Locating the biaxial strain in the (001) plane that yields a desired in-plane stress for Ga2O3 (C2/m)

The aim is an in-plane stress of −3.23 GPa (tolerance 0.60 GPa) for Ga2O3 (C2/m), to be reached by varying the biaxial strain in the (001) plane. Calculations use PET-OMAD-S+D3(BJ) in UPET. Calculations are available only at -2, -1, +1 and +2 %.

At −2 %, the initial calculation yields −6.00 GPa.

The value obtained so far is too low. It is known that more stretching needs more tensile stress, so the search moves to +1 % and obtains 3.20 GPa.

From a straight line through the last two runs, the target lies near −1.1 %. Running at the nearest setting, −1 %, yields −3.00 GPa.

The result is close enough to the target of −3.23 GPa, so no further runs are needed.